Using mBJ in VASP 6.6.1, we go through 15 crystals of space group P3m1 that contain nitrogen one by one, looking for a minimum direct gap of 5.7 eV within 0.1 eV. Before these calculations, all structures were relaxed with r2SCAN. The mean atomic mass of each candidate is known beforehand and is shown below.

| candidate | mean atomic mass (u) |
|---|---|
| ScAlBN3 | 20.8 |
| AlBN2 | 16.5 |
| Al2GaB3N6 | 20.0 |
| Ga2InBN4 | 40.1 |
| Al5BN6 | 19.1 |
| Al2BN3 | 17.8 |
| AlGa4BN6 | 33.4 |
| BeSiN2 | 16.3 |
| YScGaN3 | 40.9 |
| YScInN3 | 48.5 |
| Al5GaN6 | 24.1 |
| Sc2InBN4 | 33.9 |
| AlB2N3 | 15.1 |
| YAlBN3 | 28.1 |
| Al2InBN4 | 29.5 |

Past results for crystals of space group P3m1 that contain nitrogen point the way: a higher mean atomic mass has mostly come with a smaller minimum direct gap, and the choice follows from that. We start with YScInN3, which gives a minimum direct gap of 2.8 eV. Too low a value calls for a lower mean atomic mass. The candidate YAlBN3, with 28.1 u, is calculated next and gives 3.1 eV. That is too low, so a crystal with a lower mean atomic mass is next: BeSiN2, whose mean atomic mass is 16.3 u. It gives 4.9 eV. Below the target. AlB2N3 has a lower mean atomic mass, 15.1 u, and gives 5.7 eV. This crystal meets the requirement, which finishes the search after four runs.